Biaxial strain in the (001) plane needed for a chosen volume per atom in Ta2AsP (Imm2)

This entry tracks a search for the biaxial strain in the (001) plane that brings the volume per atom of Ta2AsP (Imm2) to 16.21 Å³, within 0.03 Å³, using vdW-DF-C09 calculations in SIESTA 5.4.2. Calculations are available only at the following settings: -3, -2, -1 and 0 %.

At -2 %, the starting point, the result is 16.13 Å³.

The value so far is too low. Since stretching a crystal usually gives it more volume, the next setting to try is -1 %, which gives 16.28 Å³.

The search ends without a match. Settings -2 % and -1 % sit next to each other and bracket the target of 16.21 Å³, yet both miss it by more than the tolerance. Of the two, -1 % comes closest at 16.28 Å³, and linear interpolation puts the target at roughly -1.5 %.